Screening crystals that contain nitrogen for a target band gap

The task is to identify, among 10 crystals that contain nitrogen, one with a band gap of 1.80 eV within 0.10 eV. Calculations with PBE+D4 in VASP are carried out for one candidate at a time. The table below records the volume per atom of the candidates, taken from earlier calculations.

```
candidate,volume per atom (Å³)
AlN (zinc blende),10.413
Li3N (P6_3/mmc),8.468
Ba2BeN2 (I4/mmm),20.106
AlBN2 (P-3m1),12.009
ZnSiN2 (P-6m2),11.485
Ag6Br3N (Fm-3m),21.841
Sr2HN (R-3m),19.488
BN (wurtzite),5.885
GaAl3N4 (P-4m2),10.654
Ba2ZnN2 (I4/mmm),22.209
```

Earlier results for crystals that contain nitrogen show that those with a larger volume per atom mostly have a smaller band gap, and this guides the choice of candidates.

1. The first candidate is BN, whose band gap comes out as 5.18 eV.
2. Because the result is too high, a candidate with a larger volume per atom followed, namely Sr2HN with 19.488 Å³. The calculated value is 1.79 eV.

As this agrees with the target of 1.80 eV, the crystal in question is the one sought, found after two runs.